We look for the biaxial strain in the (001) plane at which PtP2 (Pa-3) has a density of 8.7 g/cm³, within 0.1 g/cm³, and run PBEsol calculations in CP2K 2026.2 to find it. A run is possible at -1.5, 0, +1.5 and +3 %, and at no setting in between or beyond.

We start at +1.5 % and obtain 8.9 g/cm³. The value so far is too high. Since stretching a crystal usually lowers its density, the search moves to +3 %, which gives 8.7 g/cm³. This value falls within the tolerance of the target, so the search ends here after two runs.